The target for ZrSi (NiAs type) is a volume per atom of 19.270 Å³, within 0.040 Å³. The setting to find is the biaxial strain in the (0001) plane, and LDA calculations in CP2K are used for it. The available settings are -1.6, -0.8, 0, +0.8 and +1.6 %, and no others.

The first run, at 0 %, gives 19.646 Å³.
So far the result is too high. We know that stretching a crystal usually gives it more volume. That points to −1.6 %, which gives 19.292 Å³.
That matches 19.270 Å³ within the tolerance, so no more runs are needed.